Determination of the strain along [100] under uniaxial stress at which ZnCd3S4 (Cm) attains a target volume per atom

The question addressed was at which strain along [100] under uniaxial stress the volume per atom of ZnCd3S4 (Cm) attains 24.755 Å³, within 0.020 Å³. It was answered by optB88-vdW calculations performed with SIESTA. The accessible settings are restricted to -2.4, -1.2, 0, +1.2 and +2.4 %, and no runs are possible at any other value.

Initially, 0 % was used, and 24.596 Å³ was obtained.

A value that is too low has been obtained up to this point. Since stretching a crystal usually gives it more volume, the setting +1.2 % is selected next, and the result is 24.683 Å³.

A linear estimate from the two most recent runs gives about +2.2 %. Since +2.4 % is the nearest available setting, it was used. The result was 24.754 Å³.

This lies within the tolerance, and the search is ended.